**Tuning the lattice parameter c of GePbCl6 (P312) by share of Ge replaced by Si**

Target: a lattice parameter c of 5.9454 Å for GePbCl6 (P312), within 0.0030 Å. Setting: share of Ge replaced by Si. Method: PBE+D3(BJ) in VASP 6.6.1. Calculations are available only at 0, 33.3, 66.7 and 100 %.

We start at 0 %. This gives 6.0103 Å.

The search began at an end of the available settings. That result exceeds the target. The next candidate is 33.3 %, on the only side left. It yields 5.9900 Å.

This moves toward the target but falls short. At 100 %, further on, the result is 5.9462 Å.

The result lies within the tolerance. The search ends after three runs.